Here the question is which of 14 crystals of space group C2/m reaches a bulk modulus of 185 GPa within 5 GPa, answered by calculating one candidate at a time with rigid-ion Morse in LAMMPS. Each candidate's mean nearest-neighbour distance has been obtained in earlier calculations. The values are summarised in the following table.

| candidate | mean nearest-neighbour distance (Å) |
|---|---|
| ZrO2 | 2.053 |
| Sr3Ca2O5 | 2.458 |
| SrCa4O5 | 2.386 |
| MgZn4O5 | 2.081 |
| Al4GeO8 | 1.759 |
| LiAlCo2O4 | 1.969 |
| Mg4ZnO5 | 2.105 |
| Mg3MnO4 | 2.125 |
| Zr3GeO8 | 1.983 |
| BaCa3O4 | 2.404 |
| Mg2SiGeO6 | 1.895 |
| Mg4ZrSiO8 | 1.924 |
| MgCo3O4 | 2.120 |
| GeSn3O8 | 1.957 |

Earlier results for crystals of space group C2/m show that those with a larger mean nearest-neighbour distance mostly have a lower bulk modulus. This trend guided the choice of candidates.

The search opens with Sr3Ca2O5, whose bulk modulus comes out at 89 GPa. Since the value is below the target, the next choice is MgZn4O5, whose mean nearest-neighbour distance is smaller at 2.081 Å. The result is 186 GPa. The search thus ends with this crystal, which meets the target within the tolerance.